### MoSnTe2S2 (P-6m2): pressure required for a given density

At which pressure does the density of MoSnTe2S2 (P-6m2) come to 7.030 g/cm³, within 0.030 g/cm³? This is determined by calculations with LDA in CP2K. Runs can only be made at the following settings: 0, 1.5, 3, 4.5 and 6 GPa.

The initial calculation is made at 3 GPa and returns 6.892 g/cm³.

Status: the value is too low. It is known that pressure raises the density. Setting 6 GPa lies on the side this indicates, and its result is 7.149 g/cm³.

A straight line through the two latest points meets the target near 4.6 GPa, so 4.5 GPa is chosen. Result: 7.027 g/cm³.

This agrees with the target within tolerance, which ends the search.

The runs described above are listed below in the order in which they were carried out.

```
pressure (GPa)	density (g/cm³)
3	6.892
6	7.149
4.5	7.027
```